Setting the share of Si replaced by Ge so that Si3SnO8 (P2/m) has the required lattice parameter a

The lattice parameter a of Si3SnO8 (P2/m) is to be brought to 4.351 Å, within 0.010 Å, by choosing the share of Si replaced by Ge. Each run is a PBE calculation in the unnamed code. The available settings are 0, 33.3, 66.7 and 100 %. Runs cannot be performed anywhere else.

A first calculation at 66.7 % yields 4.475 Å. Since the result exceeds the target and one run gives no direction, we next try 0 % and obtain 4.352 Å. That lies within the tolerance, and the search is complete after two runs.